The aim is to find the number of layers at which GeSe (Pnma) has a minimum direct gap of 1.04 eV, to within 0.01 eV. Each trial setting is calculated with optB88-vdW using VASP. The atomic positions and cell shapes had already been relaxed with rev-vdW-DF2, not with the method used for these calculations. Runs are available at 1, 2, 3 and 4 layers and at no other settings.

The first run, at 4 layers, gives 0.91 eV. With the starting setting at the edge of what is available and its result below the target, the search can only proceed in one direction. It moves to 3 layers, where the calculation returns 0.95 eV. The last step did not go far enough, although its direction was right. A run further along, at 1 layer, yields 1.16 eV. With the target between the values at 1 layer and 3 layers, the next setting is 2 layers, inside that range, and it yields 1.04 eV. That is within the tolerance, and the search stops here, after four runs in total.